Biaxial strain in the (0001) plane required for a target band gap in ZnPbI4 (P3m1)

At which biaxial strain in the (0001) plane does the band gap of ZnPbI4 (P3m1) come to 1.573 eV, within 0.004 eV? Calculations with PBE+D3(BJ) in SIESTA 5.4.2 are used to answer this. The available settings are limited to -2.4, -1.2, 0, +1.2 and +2.4 %.

The initial run is at 0 %. It gives 1.553 eV. A second run at -1.2 % is needed to establish the direction, since the first value is too low. It gives 1.529 eV. The linear estimate from the last two runs is about +1.0 %. The closest setting that can be run is +1.2 %, and it gives 1.571 eV. This meets the target within the tolerance. The search ends after three runs.